Among 11 films with (001) faces, we look for one with a net spin moment per atom of 0.58 μB, within 0.08 μB. We calculate candidates one by one with r2SCAN in the unnamed plane-wave code. PBEsol supplies the relaxed structures on which these calculations rest. Previous calculations supply the density of states near the Fermi level for all candidates, which the table shows.

\begin{tabular}{lrrr}
\hline
candidate & crystal structure & film & DOS within 0.2 eV of the Fermi level (states/eV per atom) \\
\hline
SrCaVO4(001) & – & 13 Å, Ca at the surface & 0.41 \\
Mn4Fe9Co2(001) & – & 13 Å, Co at the surface & 0.83 \\
SrVPbO4(001) & – & 13 Å, Pb at the surface & 0.36 \\
Sr2VO4(001) & I4/mmm & 12.6 Å & 0.33 \\
FeCo2(001) & – & 8 Å, Fe at the surface & 0.82 \\
AlCo3Ru2(001) & – & 12 Å, Al at the surface & 1.00 \\
FeOsMoB4(001) & – & 12 Å, Os at the surface & 0.37 \\
CoNiRh2(001) & – & 8 Å, Ni at the surface & 1.10 \\
Al2Co3Ag(001) & – & 12 Å, Ag at the surface & 0.70 \\
Ni4Pd2Pt3(001) & – & 12 Å, Pd at the surface & 1.09 \\
BaSrVO4(001) & – & 13 Å, Ba at the surface & 0.28 \\
\hline
\end{tabular}

Earlier results for films with (001) faces show that those with a higher density of states near the Fermi level mostly have a larger net spin moment per atom. We use this to guide the choice. We begin the search with CoNiRh2(001) and obtain 1.15 μB. Too high. A lower density of states near the Fermi level should help, so we try Mn4Fe9Co2(001) (0.83 states/eV per atom) and get 2.02 μB. Against the rule of thumb, Mn4Fe9Co2(001) leaves us further from the target, which shows the limits of the density of states near the Fermi level as a guide. We need a lower value, so we choose BaSrVO4(001), with a lower density of states near the Fermi level of 0.28 states/eV per atom. Its result is 0.14 μB. Linear estimate: a density of states near the Fermi level of about 0.41 states/eV per atom. Among the remaining crystals, SrCaVO4(001) (0.41 states/eV per atom) comes nearest, and its result is 0.14 μB. The result falls short, so we pick Al2Co3Ag(001), whose density of states near the Fermi level is higher at 0.70 states/eV per atom. We obtain 0.60 μB. So this is the crystal we want. The search takes five runs in total.